At which biaxial strain in the (11-20) plane does the maximum zone-centre phonon frequency without LO shift of MgZnO2 (P3m1) reach 530.34 cm⁻¹, within 1.00 cm⁻¹? We answer this with PBEsol calculations in VASP. Calculations are available only at 0, +1, +2 and +3 %.

The run at 0 % returns 535.55 cm⁻¹.

An end setting was tried first, and its result exceeded the target. Settings on one side are left, so +1 % is run next, yielding 529.87 cm⁻¹.

This is within tolerance, and the search ends.